For TiNbSbO6 (P-1), the biaxial strain in the (001) plane giving a density of 5.411 g/cm³, with a tolerance of 0.007 g/cm³, was searched for. The calculations were carried out at the PBEsol level using VASP. Calculations can be performed only at the following settings: -1, -0.5, 0, +0.5 and +1 %.

The first run, at 0 %, gave 5.442 g/cm³. So far the result is too high. It is known that stretching a crystal usually lowers its density. Accordingly, +0.5 % is chosen as the next setting, and 5.407 g/cm³ is obtained. The target of 5.411 g/cm³ is thus met within the tolerance, and the search is ended after two runs.